At what pressure does the minimum direct gap of Ga3AlAs4 (P3m1) reach 1.313 eV, within 0.020 eV? To be settled by HSEsol calculations in VASP. Before these runs the structures were relaxed with a different method, PBE. Only 0, 1, 2, 3 and 4 GPa can be run, and nothing else is available.

Run 1, at 0 GPa, gives 1.122 eV. A value below the target at the end of the range leaves only one direction open. The run with 1 GPa comes next and gives 1.226 eV. From a linear estimate the target lies at about 1.8 GPa. The run at 2 GPa, as near as is available, gives 1.320 eV. That meets the target of 1.313 eV within tolerance. No further runs needed.